A screen of crystals of two elements for a chosen band gap

Among 11 crystals of two elements, we look for a band gap of 4.9 eV. A deviation of up to 0.2 eV is accepted. Candidates are calculated one by one with HSE06@PBE, using GPAW. These calculations start from structures relaxed with r2SCAN+rVV10. Each candidate has a known mean atomic mass, as follows:

| candidate | structure | mean atomic mass (u) |
|---|---|---|
| GeF2 | P2_12_12_1 | 37 |
| PbSe | Cmcm | 143 |
| SnSe | Pnma | 99 |
| SnSe | Cmcm | 99 |
| BN | P6_3/mmc | 12 |
| GeH2 | P2_12_12_1 | 25 |
| B2O3 | R-3c | 14 |
| BN | R3m | 12 |
| WO2 | P6_3/mmc | 72 |
| B2Se3 | R-3c | 52 |
| BAs | zinc blende | 43 |

For crystals of two elements, a higher mean atomic mass mostly means a smaller band gap. We use this to choose the next candidate. For BAs, the first candidate, the band gap is 1.8 eV. Below the target. Next candidate: BN (P6_3/mmc), with a lower mean atomic mass of 12 u. Result: 4.8 eV. So this is the crystal we were looking for.